### Targeting a prescribed volume per atom of Fe5Co4Pd (P4/mmm) via the biaxial strain in the (001) plane

The target is a volume per atom of 11.800 Å³ ± 0.020 Å³ for Fe5Co4Pd (P4/mmm). The biaxial strain in the (001) plane is varied and each setting is evaluated with PBE in VASP 6.6.1. Calculations are available only at the following settings: -2, -1, 0, +1 and +2 %.

The search starts at 0 %, giving 11.968 Å³. It is known that stretching a crystal usually gives it more volume. As the value so far is too high, the search moves to -1 %, which gives 11.891 Å³. From a straight line through the last two runs, the target lies at about -2.2 %. The run at -2 %, the closest available setting, gives 11.810 Å³. This agrees with the target within the tolerance. The search ends after three runs.